# Finding the strain along [001] under uniaxial stress that gives Ge2Sb2Te5 (Cm) a chosen transverse strain

For Ge2Sb2Te5 (Cm), I searched for the strain along [001] under uniaxial stress that gives a transverse strain of 0.230 % within 0.050 %, using calculations with PBE in VASP. Runs were possible only at -3, -1.5, +1.5 and +3 %, so I had to choose from these values.

I began with a run at -3 %, which gave 0.612 %. Because a crystal that is stretched in one direction usually shrinks across it, and my value was too high, I tried +1.5 % next and obtained -0.234 %. Using the last two runs for a linear estimate, I expected the target at roughly -1.0 %. At -1.5 %, the closest setting I had, the result was 0.260 %. Because this result is within the tolerance of the target, I did not need any further runs.

Here are all the runs described above, in the order in which I carried them out.

| strain (%) | transverse strain (%) |
|---|---|
| -3 | 0.612 |
| 1.5 | -0.234 |
| -1.5 | 0.260 |